A series of PET-MAD-S 1.6 calculations with UPET was used to identify the pressure at which the lattice parameter c of SrZrCo2O6 (P4/mmm) comes to 7.384 Å, within 0.007 Å. Calculations are available only at the following settings: 0, 3, 6, 9 and 12 GPa.

The first run, at 0 GPa, gives 7.493 Å.

Because pressure usually shortens the lattice parameters, a value that is too high indicates on which side the target lies. The next run was therefore made at 6 GPa and yielded 7.414 Å.

A linear estimate from the last two results places the target near 8.3 GPa. At the closest available setting, 9 GPa, we obtain 7.380 Å.

With the target of 7.384 Å reproduced within the tolerance, the search is complete.

The table below summarizes all runs described above, in chronological order.

```
pressure (GPa)  c (Å)
0               7.493
6               7.414
9               7.380
```